# Finding the right pressure for a chosen minimum direct gap in KBr (rock salt)

The goal is a minimum direct gap of 7.35 eV for KBr (rock salt), give or take 0.02 eV. The question is what pressure gets there. We use G0W0@LDA calculations in ABINIT to find out. The structures themselves were not relaxed here. That was done before, with r2SCAN. Runs were possible at a fixed set of settings only. These were 0, 1, 2 and 4 GPa.

The search begins at 0 GPa, with a result of 6.94 eV. The search began at an extreme setting. The result came out too low. Only settings on one side can raise it, so 2 GPa is next. The new value is 7.18 eV. Draw a straight line through the last two points. It reaches the target near 3.4 GPa. At 4 GPa, the nearest option, the result is 7.34 eV. The value is within the tolerance. No further runs are needed.